## Among crystals of three elements, a crystal with the wanted bulk modulus

Out of 8 crystals of three elements, we want the one with a bulk modulus of 200.98 GPa within 6.00 GPa. The bulk modulus comes from SevenNet-0 calculations in SevenNet 0.13.0, done candidate by candidate.

For each candidate, the volume per atom is known from earlier calculations and is given in the following table.

| candidate | volume per atom (Å³) |
|---|---|
| ScInN2 (P-4m2) | 15.30 |
| MgCuO2 (P3m1) | 11.91 |
| Sc3Ga2N5 (C2/m) | 10.84 |
| CoCuAu2 (C2/m) | 15.21 |
| Hg3TeS2 (P3m1) | 30.21 |
| TaNbO4 (P2_1/c) | 12.15 |
| InCoCu (P3m1) | 14.94 |
| Pb4SeS3 (Pm-3m) | 27.85 |

Earlier results tell us that for crystals of three elements, the bulk modulus is mostly lower when the volume per atom is larger. That guides the choice here. Our first calculation is for Pb4SeS3: 48.41 GPa. Too low. The next candidate is Sc3Ga2N5, with a smaller volume per atom of 10.84 Å³, and it gives 208.43 GPa. A linear estimate from the last two results points to a volume per atom of about 11.63 Å³. The closest remaining candidate is MgCuO2, at 11.91 Å³. It gives 109.08 GPa. No crystal was found in this search. The rule we followed, read together with the values calculated so far, puts the volume per atom of the wanted crystal between 10.84 Å³ and 11.91 Å³. We have no untried candidate in that interval, so the search stops. Of everything computed, Sc3Ga2N5 came nearest, with 208.43 GPa.